Selecting among crystals of space group Pm by mean nearest-neighbour distance

To find which of 14 crystals of space group Pm has a mean nearest-neighbour distance of 2.4345 Å within 0.0300 Å, candidates are calculated singly with PET-MAD-S 1.6 in UPET 0.3.1.

For each candidate, the mean atomic mass is known in advance:

```
candidate      mean atomic mass (u)
Si2GeN4                        26.4
TiPtIr2Si4                     92.5
Ga4In6SbAs3P6                  75.0
Si7Sn                          39.4
In2BSb2As                      93.1
Ba2SrTi3O9                     43.3
SiGeSn                         73.1
AlGa2InBi2As2                 106.1
Si2C                           22.7
Si4Ge2SnC                      48.5
SiGe                           50.4
AlAuRu3B7                      50.2
Cd10Te8SeS                    112.8
In3Ag3BiSb                    124.9
```

Among crystals of space group Pm, a higher mean atomic mass has mostly gone with a larger mean nearest-neighbour distance in earlier results. The search uses this to pick the next candidate.

A first calculation for AlGa2InBi2As2 yields 2.5517 Å. Too high, so the search moves to a lower mean atomic mass. In2BSb2As, with 93.1 u, gives 2.4275 Å. This crystal meets the target of 2.4345 Å, so the search stops here.